The task: find the pressure at which HfNb3N4 (R-3m) has a lattice parameter c of 30.40 Å, within 0.01 Å. We use PET-MAD-S 1.6 in UPET for each run. Keep the available settings in mind. They are 0, 2, 4, 6 and 8 GPa, and nothing in between.

Our first setting is 6 GPa. It gives 30.46 Å. With the value too high, we look to what we know: pressure usually shortens the lattice parameters. This points to 8 GPa, which gives 30.40 Å. This is close enough to the target of 30.40 Å, and we stop after two runs.